At which biaxial strain in the (0001) plane does the in-plane stress of Si4Ge (R3m) reach 2.984 GPa, within 0.300 GPa? Calculations with Tersoff in LAMMPS 22 Jul 2025 are used to find out. Only the settings -1.5, -0.75, +0.75 and +1.5 % can be computed.

Run one is made at -0.75 % and gives -1.599 GPa. The current result is too low, and more stretching needs more tensile stress. This points to +0.75 % as the next setting. The run there gives 1.534 GPa. A straight line through the last two runs reaches the target at about +1.44 %. The nearest available setting is +1.5 %, which gives 3.002 GPa. This meets the tolerance. The search is complete.

Below, the same runs appear in tabular form, earliest first.

```
strain (%)  in-plane stress (GPa)
-0.75                      -1.599
0.75                        1.534
1.5                         3.002
```